Using PBEsol in Quantum ESPRESSO 7.5, we search for the pressure at which the longitudinal speed of sound of Rb2Se (antifluorite) lies within 0.010 km/s of 3.001 km/s. The setting cannot be varied freely here, because results can be obtained at 0, 0.5, 1 and 2 GPa and at no other values.

A first calculation at 0.5 GPa yields 2.820 km/s. The result falls short of the target. To learn which way to go, we add a run at 0 GPa, which yields 2.740 km/s. Drawing a straight line through the last two results, we expect the target near 1.63 GPa. We therefore run at 2 GPa, the closest setting available, and obtain 2.997 km/s. Since this is close enough to the target of 3.001 km/s, no further runs are needed.